Among 14 crystals of three elements, one with a formation energy of -1.72 eV/atom, within 0.10 eV/atom, was sought. Candidates were calculated one after another with SevenNet-0 in SevenNet 0.13.0. For all candidates, the mean atomic mass was known beforehand:

```
candidate  structure  mean atomic mass (u)
ZrTi3N4         Cmmm                  36.4
GePbSe4         Cmmm                  99.3
TaAgPt3           Cm                 174.8
Co6WMo        P4/mmm                  79.2
TiSi3O8        P-4m2                  21.7
Al4Ni3Ru      P4/mmm                  48.1
Si2CO6          C222                  18.2
Ge4Te3Se       Pm-3m                  94.0
HfTi3O8        P-4m2                  37.5
TiGeSb        P4/nmm                  80.8
In3Sb2As       P-3m1                 110.5
GaInS3           R3c                  56.1
Al5GaAs6        C2/m                  54.5
Ga2SbAs        P-4m2                  84.0
```

For crystals of three elements, earlier results indicated that the formation energy was mostly higher when the mean atomic mass was higher. Candidates were picked on that basis. The search began with Ge4Te3Se, which gave -0.12 eV/atom. Too high. A lower mean atomic mass was sought, and ZrTi3N4, at 36.4 u, gave -1.74 eV/atom. This was the crystal sought, and the search for -1.72 eV/atom ended after two runs.